Among 14 crystals that contain vanadium, we look for one with a formation energy of -1.6150 eV/atom ± 0.1000 eV/atom. Candidates are calculated one by one with RPA@r2SCAN in VASP. Relaxation of the structures was done first, with r2SCAN.

The table lists the known mean atomic mass of each candidate.

```
candidate   structure  mean atomic mass (u)
VN          rock salt                 32.47
VS          NiAs type                 41.50
V3Ir4W           Imm2                138.19
TaV3B4             Cm                 47.13
VRu         CsCl type                 76.01
VWB4             Pmmm                 46.34
VRu3       Cu3Au type                 88.54
V2FeW         Heusler                 85.39
HfVF6           Fm-3m                 42.93
NbVN2            Pmm2                 42.97
HfV3N4         I4/mmm                 48.42
VMoN2           P-6m2                 43.73
Ca2VO4         I4/mmm                 27.87
ScVN2            R-3m                 30.98
```

Earlier results for crystals that contain vanadium show that those with a higher mean atomic mass mostly have a higher formation energy. This guides the choice. The first candidate is V2FeW. Its formation energy comes out as -0.0550 eV/atom. To lower the result, the next crystal has a lower mean atomic mass: VS, 41.50 u, giving -1.0850 eV/atom. The result is above the target. A lower mean atomic mass is needed, so Ca2VO4 (27.87 u) comes next and gives -2.9895 eV/atom. The value falls short of the target, so the choice moves to a higher mean atomic mass. VN (32.47 u) gives -1.0478 eV/atom. The value exceeds the target, so the choice moves to a lower mean atomic mass. ScVN2 (30.98 u) gives -1.5554 eV/atom. ScVN2 gives -1.5554 eV/atom and meets the target. In all, five runs were needed.